A worked search: the density of crystals of space group P-3m1

In this example we had 9 crystals of space group P-3m1 and wanted to find one with a density of 9.37 g/cm³, within 0.30 g/cm³. We calculated the density with r2SCAN in the unnamed plane-wave code, one candidate at a time.

For every candidate, the mean atomic mass was known in advance. It is given in the table below.

```
candidate	mean atomic mass (u)
K2HfPbO4	66.0
Nb2W	123.2
PtRh	149.0
Al3Ni2	39.7
Hf2GeN4	69.4
LaAl2Ge2	67.6
SiSn5	103.6
KErH2	52.1
Hf3SnPb2O9	80.8
```

Among crystals of space group P-3m1, a higher mean atomic mass had mostly gone together with a higher density in earlier results. This pattern helped us decide which candidate to try.

The search started with Al3Ni2. The calculation gave 4.87 g/cm³. Since the value was too low, the next candidate needed a higher mean atomic mass. We took Hf3SnPb2O9 (80.8 u), which gave 9.51 g/cm³. The value lay within the tolerance, so this crystal was the one, and the search was complete after two runs.